Which biaxial strain in its plane brings the electron affinity of PtSe2 (single layer) to 4.461 eV within 0.010 eV? PBE runs in GPAW decide it. Settings other than 0, +1.2, +2.4 and +4.8 % cannot be run.

At +1.2 % the result is 4.422 eV.
Too low. A second run at +4.8 % shows which way to go. It gives 4.611 eV.
A straight line through the last two runs reaches the target near +1.9 %. The nearest available setting is +2.4 %, which gives 4.488 eV.
No setting meets the target. The target of 4.461 eV lies between the results for +1.2 % and +2.4 %, but neither is within tolerance. Closest is +2.4 %, with 4.488 eV. A straight line between the two results reaches the target at about +1.9 %.